### Crystals that contain niobium screened by transverse speed of sound

Among 11 crystals that contain niobium, a crystal with a transverse speed of sound of 4.3 km/s, within 0.1 km/s, was sought. Candidates were calculated one after another with PET-MAD-S 1.6 in UPET 0.3.1.

Values of the volume per atom, taken from earlier calculations, were available for all candidates and are listed below.

| candidate | volume per atom (Å³) |
|---|---|
| NbS (I4_1md) | 15.7 |
| Nb3WO8 (P2/m) | 11.6 |
| Nb4CN3 (Pmn2_1) | 10.9 |
| ZrTaNb2N4 (P-6m2) | 11.0 |
| TaNbVC3 (P-3m1) | 10.5 |
| NbVP2 (Imm2) | 14.7 |
| NbAl2 (P6/mmm) | 16.1 |
| NbSi4C5 (R3m) | 11.1 |
| Ti2Nb2CN3 (I4/mmm) | 10.4 |
| NbMoTe3 (P2_1/m) | 24.6 |
| HfTiNb2N4 (P2/m) | 10.7 |

Among crystals that contain niobium, a larger volume per atom had mostly gone with a lower transverse speed of sound in earlier results, and the candidates were chosen accordingly. Calculation began with Nb4CN3, whose transverse speed of sound came out at 4.8 km/s. Since the value was above the target, the search moved to a larger volume per atom with Nb3WO8, at 11.6 Å³, which gave 3.3 km/s. The result fell short of the target, and ZrTaNb2N4, whose volume per atom was 11.0 Å³, was chosen for its smaller volume per atom. It gave 4.3 km/s. This crystal was the one sought, and no further candidates were examined.